Finding a crystal with a chosen Debye temperature among crystals that contain niobium

We have 12 crystals that contain niobium and want one whose Debye temperature is 465.26 K, give or take 10.00 K. We calculate the Debye temperature for one candidate after another with PET-OMat-S in UPET. For each candidate, the mean atomic mass is already known. Here it is:

```
candidate  structure  mean atomic mass (u)
ZrTiNbN3        I4mm                    46
HfNb2O6     P4_2/mnm                    51
TiNbCrN3       P-3m1                    39
Nb2CrMoN2     P2_1/m                    60
NbAl10Mo         R-3                    38
TiNbMn2O8       Cmmm                    32
NbWMo2       Heusler                   117
Nb2AsP          Imm2                    73
NbVO4        P-42_1m                    35
TiNbMo2         Cmmm                    83
NbIn2Ni9      P4/mmm                    71
Nb6CoRh         Pm-3                    90
```

We lean on a trend from earlier results. In crystals that contain niobium, the ones with a higher mean atomic mass mostly show a lower Debye temperature, and that tells us where to look. We try Nb6CoRh first and find 413.85 K. That lands too low. We choose TiNbMo2, which has a lower mean atomic mass of 83 u, and get 293.94 K. With TiNbMo2, we move further from the target instead of closer. So mean atomic mass doesn't decide everything, and we go on. Since we're below the target, we try TiNbCrN3, with its lower mean atomic mass of 39 u. It gives 663.44 K. We take a linear estimate through the last two results: a mean atomic mass of about 63 u. The best match left is Nb2CrMoN2, at 60 u, which gives 590.20 K. That is too high, so we pick a crystal with a higher mean atomic mass: Nb2AsP, at 73 u, which gives 471.50 K. This crystal meets 465.26 K, and we need to look no further.